The target is a formation energy of -0.290 eV/atom, with a tolerance of 0.070 eV/atom. We compute candidates from 12 crystals that contain gallium one after the other, using PBE in VASP.

We take the volume per atom of each candidate from earlier calculations and collect it in the table below.

| candidate | volume per atom (Å³) |
|---|---|
| LaGa2BiO6 (P4/mmm) | 11.95 |
| Ga2Sb3AsP4 (R3m) | 29.31 |
| YAlGa2N4 (Pm) | 12.99 |
| AlGa2BSb4 (Pm) | 26.86 |
| La2Ga7Co (P-4m2) | 19.80 |
| Sc2AlGaN4 (R3m) | 10.34 |
| Ga4In4TeSe6S (Amm2) | 27.12 |
| Zr6GaSn (P-6m2) | 21.64 |
| Al2Ga2InAs5 (Imm2) | 24.74 |
| GaRu3 (P6_3/mmc) | 14.03 |
| Zn2GaInO5 (P6_3/mmc) | 12.27 |
| Ga2Au (P4/mmm) | 19.41 |

Among crystals that contain gallium, a larger volume per atom mostly goes with a higher formation energy, according to earlier results. We use this to pick the next candidate.

We start with LaGa2BiO6. The calculation gives -1.969 eV/atom. The result lies below the target. We move to a larger volume per atom and choose Ga2Sb3AsP4 (29.31 Å³), which yields 0.061 eV/atom. Drawing a straight line through the last two results, we expect the target at a volume per atom of about 26.31 Å³. The nearest candidate left is AlGa2BSb4 (26.86 Å³), which yields 0.082 eV/atom. With AlGa2BSb4 we move away from the target despite its volume per atom. We keep searching. To lower the result, we pick Zr6GaSn, whose volume per atom is smaller at 21.64 Å³. The calculation gives -0.329 eV/atom. This crystal matches the target of -0.290 eV/atom, and the search stops after four runs.